The target is a bulk modulus of 188.6 GPa, within 6.0 GPa, among 14 crystals that contain magnesium. Each candidate is calculated separately with SevenNet-0 in SevenNet 0.13.0.

Known values of volume per atom from earlier calculations:

```
candidate      structure  volume per atom (Å³)
MgSiO3              Ibam                14.386
MgTiB4              Pmmm                 8.900
MgSb2O6          P-42_1m                11.993
Mg2In2CdSiO8          Cm                12.434
MgGeAsP       I2_12_12_1                23.973
MgS             wurtzite                23.101
Mg2SiGeO6             R3                 9.587
MgZnSn2O6             R3                11.828
MgZnGe4O10          Amm2                11.084
MgTiO3              R-3c                10.519
Mg3Zn4CdO8            Pm                12.842
MgNiCu              P3m1                13.707
MgMoO4              Cmcm                13.861
Mg6Zn3CdO10           Pm                10.235
```

Earlier results for crystals that contain magnesium show that those with a larger volume per atom mostly have lower values of bulk modulus. This guides the choice.

The first result, for MgS, is 52.4 GPa. Too low. Moving to a smaller volume per atom, the next candidate is MgTiO3 (10.519 Å³), which yields 190.3 GPa. Being close enough to 188.6 GPa, this crystal ends the search.